**The strain along [11-20] under uniaxial stress required for a chosen transverse strain in Li2TaNbO6 (R-3)**

The problem is to find the strain along [11-20] under uniaxial stress at which the transverse strain of Li2TaNbO6 (R-3) reaches 0.34 %, within 0.06 %. Calculations with PBE in VASP 6.6.1 are used to answer it. Only the settings -3, -1.5, +1.5 and +3 % may be used for runs. Intermediate values are not accessible.

We begin at +3 %, which yields -0.60 %.

As the value found so far is too low and a crystal that is stretched in one direction usually shrinks across it, the search continues with -1.5 %. The result at this setting is 0.33 %. This lies within the tolerance of the target, and the search ends here after two runs.